To find the pressure at which TaAlCoRu (P4mm) attains a lattice parameter a of 3.0396 Å, within 0.0010 Å, we performed a series of PBEsol calculations with the unnamed code. Since runs are possible only at 0, 2, 4 and 6 GPa, the answer is restricted to these values.

The first calculation, at 2 GPa, gives 3.0576 Å.

It is known that pressure usually shortens the lattice parameters. As the current result was too high, this pointed to 4 GPa as the next setting, and the run there gave 3.0487 Å.

The straight line defined by the last two results crosses the target at approximately 6.0 GPa, so the next run was made at 6 GPa, the nearest available setting. It yields 3.0402 Å.

This is close enough to the target of 3.0396 Å to fall within the tolerance, which ended the search.